### Share of Si replaced by As as a route to a target distance to the site's neighbours in NiPt3Si4 (Pm)

At which share of Si replaced by As does the distance to the site's neighbours of NiPt3Si4 (Pm) reach 2.579 Å, within 0.005 Å? Calculations with PET-OMat-S in UPET answer this. Runs could be performed at 0, 6.25, 12.5 and 25 % and at no other settings.

The first run, at 6.25 %, gives 2.651 Å. Since the value is too high and a single run gives no direction, a second one follows at 0 %, yielding 2.576 Å. That result is within the tolerance, and no further runs were needed. Between the runs, interpolation gives about 0.25 % as the point where 2.579 Å is reached exactly.